At what strain along [001] under uniaxial stress does the uniaxial stress of Sc5In2N7 (I4/mmm) come to −1.9 GPa, within 0.4 GPa? Calculations with PET-OMat-S in UPET 0.3.1 will settle this. We should keep in mind that runs can only be made at the following settings: -1.5, -0.75, +0.75 and +1.5 %.

A first run at −1.5 % yields −4.0 GPa. The value so far is too low. Since more stretching needs more tensile stress, the next setting should lie on the side this indicates, and so we take +0.75 %, which gives 1.7 GPa. A linear estimate from the last two runs puts the target at roughly −0.67 %. The nearest setting is −0.75 %, which gives −2.0 GPa. This is within the tolerance, and the search is complete after three runs.